We searched 12 crystals of four elements for an elastic constant C33 of 85 GPa (within 1 GPa). The elastic constant C33 of each candidate was computed in turn with r2SCAN in GPAW 26.7.0. We start from the volume per atom values of the candidates, which earlier calculations have already provided.

```json
[
  {"candidate": "Ga3InSb3As (P3m1)", "volume per atom (Å³)": 28.7},
  {"candidate": "InCd2CuS4 (I-42m)", "volume per atom (Å³)": 23.2},
  {"candidate": "AlCd2AgTe4 (I-42m)", "volume per atom (Å³)": 32.8},
  {"candidate": "CdAg2SiS4 (I-42m)", "volume per atom (Å³)": 22.3},
  {"candidate": "AlCd2CuTe4 (I-42m)", "volume per atom (Å³)": 31.0},
  {"candidate": "In2AgAsSe2 (I-4m2)", "volume per atom (Å³)": 28.2},
  {"candidate": "AlCuHg2Se4 (I-4)", "volume per atom (Å³)": 25.4},
  {"candidate": "Na2CdSiS4 (I-42m)", "volume per atom (Å³)": 24.3},
  {"candidate": "NaMg2AlSe4 (I-42m)", "volume per atom (Å³)": 26.4},
  {"candidate": "AlCd2AuTe4 (I-42m)", "volume per atom (Å³)": 32.4},
  {"candidate": "Mg2AlAgSe4 (I-42m)", "volume per atom (Å³)": 25.5},
  {"candidate": "NbAu3Te3Se (R3m)", "volume per atom (Å³)": 30.2}
]
```

Among crystals of four elements, a larger volume per atom has mostly gone together with a lower elastic constant C33 in earlier results. This trend guides which candidate we try next. Calculating AlCd2AgTe4 first, we find an elastic constant C33 of 56 GPa. Since the value is too low, the next candidate should have a smaller volume per atom. We chose In2AgAsSe2, with 28.2 Å³, and found 68 GPa. Being below the target, this calls for a candidate with a smaller volume per atom. AlCuHg2Se4, at 25.4 Å³, gives 72 GPa. The value lies below the target, so we move to InCd2CuS4, whose smaller volume per atom of 23.2 Å³ should help. It gives 86 GPa. The result falls within the tolerance, so this is the crystal the search was after.